The task is to find, among 14 crystals that contain niobium, a crystal whose formation energy is -2.50 eV/atom within 0.10 eV/atom. Each candidate is computed in turn with MACE-MPA-0 in MACE 0.3.16. Earlier calculations give the following values of mean nearest-neighbour distance for the candidates.

| candidate | structure | mean nearest-neighbour distance (Å) |
|---|---|---|
| Ta2NbAl9 | Fmmm | 2.6662 |
| NbAlO4 | Pmma | 1.9160 |
| NbV5C3N3 | P3m1 | 2.0677 |
| Nb2SiC | Pmmn | 2.2528 |
| NbAl2Ni | Heusler | 2.6349 |
| Mg2NbGeO6 | R3 | 1.9741 |
| TiNb2Ru3 | P-3m1 | 2.7041 |
| ZrHf3Nb2N6 | P-3m1 | 2.2392 |
| Ba2NbAsO6 | P4/mmm | 2.2008 |
| ZrHf2NbO8 | Amm2 | 2.0483 |
| TaNbP2 | C2/m | 2.4663 |
| NbMo | Cmmm | 2.7708 |
| Nb2BAs | P6_3/mmc | 2.3862 |
| HfTiNb2O8 | I-42m | 1.9725 |

Here we rely on earlier results for crystals that contain niobium, in which a larger mean nearest-neighbour distance mostly goes together with a higher formation energy.

To start, we take NbAlO4, which gives -2.79 eV/atom. Too low, then. Next is Mg2NbGeO6, whose mean nearest-neighbour distance of 1.9741 Å is larger, and it yields -2.44 eV/atom. Here we have found the crystal in question, and no further run is needed.